## Search among crystals of three elements for a wanted Young's modulus

The question was which of 9 crystals of three elements would give a Young's modulus of 122.3 GPa, with a tolerance of 10.0 GPa. Candidates were calculated one after the other with PET-OMat-S in UPET. We started from the mean nearest-neighbour distance of the candidates, which earlier calculations had already provided, as given below.

```
candidate,mean nearest-neighbour distance (Å)
Nb5VN6 (P-6m2),2.1946
HfCrN2 (Imm2),2.1267
TaNbN2 (Pm),2.0852
Zr2RuC (P6_3/mmc),2.4373
Zr3VC4 (Pm-3m),2.2972
AlCoNi2 (R-3m),2.4832
HfNb2O6 (P4_2/mnm),2.0364
Zn3Pt3Sn2 (Pmm2),2.6878
Ru4GeP (P4mm),2.3361
```

Among crystals of three elements, earlier results indicated that the Young's modulus was mostly lower where the mean nearest-neighbour distance was larger. The search was guided by this.

1. The search began with TaNbN2. Its Young's modulus was calculated as 424.2 GPa.
2. The result was above the target, and we moved to a larger mean nearest-neighbour distance with Zn3Pt3Sn2 (2.6878 Å), which gave 57.0 GPa.
3. With the result too low, we chose AlCoNi2, whose mean nearest-neighbour distance of 2.4832 Å was smaller. Its calculation gave 193.3 GPa.

After three runs, the search was stopped. The results and the search rule placed the mean nearest-neighbour distance of the wanted crystal between 2.4832 Å and 2.6878 Å, and no remaining candidate had a value there. Of the crystals computed, Zn3Pt3Sn2 came closest, with 57.0 GPa against the target of 122.3 GPa.